For Si5Ge7 (P3m1), we searched for the biaxial strain in the (10-10) plane yielding a strain normal to the plane of -0.870 % within 0.200 %, with each run calculated at the Tersoff level in LAMMPS 22 Jul 2025. Runs can be carried out only at -3, -1.5, +1.5 and +3 %, with no intermediate settings.

We began at -1.5 %, which yields 0.839 %.

With the current value too high, the choice of the next setting follows from the fact that a crystal that is stretched in a plane usually gets thinner across it. Accordingly, +1.5 % is calculated next and yields -0.799 %.

The value is within the tolerance, which ends the search.